## Finding a crystal with a given surface energy among films with (111) faces

Which of 10 films with (111) faces has a surface energy of 1.45 J/m², within 0.07 J/m²? To answer this, the surface energy of one candidate after another is calculated with PBEsol in VASP. Previous calculations supply the mean nearest-neighbour distance of all candidates, as shown in the table below.

| candidate | crystal structure | film | mean nearest-neighbour distance (Å) |
|---|---|---|---|
| Mg2Si(111) | antifluorite | 18.3 Å | 2.7154 |
| K2S(111) | antifluorite | 17.0 Å | 3.1753 |
| Ru(111) | fcc | 13.0 Å | 2.6113 |
| VZn3(111) | Cu3Au type | 4.3 Å | 2.4974 |
| Fe3Pt(111) | Cu3Au type | 6.4 Å | 2.5744 |
| Pt(111) | fcc | 6.8 Å | 2.7694 |
| YSn3(111) | Cu3Au type | 10.7 Å | 3.1426 |
| Ni(111) | fcc | 12.0 Å | 2.4336 |
| PdSb2(111) | Pa-3 | 7.5 Å | 2.7095 |
| Ru3Sb(111) | Cu3Au type | 6.8 Å | 2.6699 |

Previous work on films with (111) faces indicates that a larger mean nearest-neighbour distance usually accompanies a lower surface energy. This relation helps decide which candidate to try next.

The search starts with Ni(111). Its calculated surface energy is 2.31 J/m².

Since the last result is too high, Ru3Sb(111) is chosen next for its larger mean nearest-neighbour distance of 2.6699 Å. The calculation gives 1.43 J/m².

This crystal meets the requirement, and the search is complete after two runs.